The minimum direct gap of Si9C (I-4) was calculated with CP2K at the LDA level for several values of the shear strain between [100] and [001], until a value of 1.08 eV was reached within 0.01 eV. The structures used here were obtained from a preceding relaxation with r2SCAN. The available settings are restricted to 0, +1.5, +3 and +4.5 %.

A value of 1.10 eV resulted from the initial run at 0 %. The first run sat at the edge of the available settings and exceeded the target. The search therefore moved inward to +1.5 %, where the result was 1.08 eV. The deviation from the target of 1.08 eV is smaller than the tolerance, and the search was stopped at this point.